**The biaxial strain in the (100) plane required for a given strain normal to the plane of AlIn3AsN3 (Pm)**

This entry determines the biaxial strain in the (100) plane at which AlIn3AsN3 (Pm) attains a strain normal to the plane of 0.891 %, within a tolerance of 0.200 %. The calculations use PET-OMat-S+D3(BJ) and were run in UPET 0.3.1. The available settings are restricted to -2.4, -1.2, +1.2 and +2.4 %, and no intermediate values can be computed.

Starting at +2.4 %, one obtains −1.466 %. The next run uses −1.2 % and gives 0.771 %. This setting was chosen because the value so far was too low, and a crystal that is stretched in a plane usually gets thinner across it. This result agrees with the target of 0.891 % within the tolerance, and the search ends after two runs.